### Na2SnPbI6 (P4/mmm): reaching a target lattice parameter a by varying the pressure

Here I looked for the pressure that gives Na2SnPbI6 (P4/mmm) a lattice parameter a of 8.60 Å, allowing a deviation of 0.04 Å. All runs used PET-OMAD-S in UPET 0.3.1. Since the calculations can only be done at 0, 1.5, 3 and 6 GPa, the question really comes down to which of these settings gets closest.

A first run at 0 GPa gives 8.70 Å. The current result is too high, and pressure usually shortens the lattice parameters. Putting those two together, the next setting to try was 3 GPa. It gave 8.31 Å. With the target somewhere between 0 GPa and 3 GPa, the obvious next setting is 1.5 GPa. The result is 8.48 Å. Between 0 GPa and 1.5 GPa there is no setting left to try, and neither result is within the tolerance of the target. The target, 8.60 Å, lies between them. The nearest result is that of 0 GPa, 8.70 Å, and a linear interpolation puts the crossing at about 0.7 GPa.